## Finding the pressure that gives N (Pa-3) a set band gap

Target: a band gap of 7.480 eV for N (Pa-3), within 0.060 eV. Calculations with r2SCAN in VASP search over pressure. Structural relaxation used a different method, HSE06+D3. Only the settings 0, 2, 4 and 8 GPa are available for runs.

At 8 GPa, the result is 6.760 eV. The first run sat at the edge of the settings and fell short. Only one side is left to try. 4 GPa comes next and yields 7.180 eV.

A straight line through the last two runs reaches the target at about 1.1 GPa. The nearest available setting, 2 GPa, gives 7.459 eV. The result lies within tolerance, and the search is complete after three runs.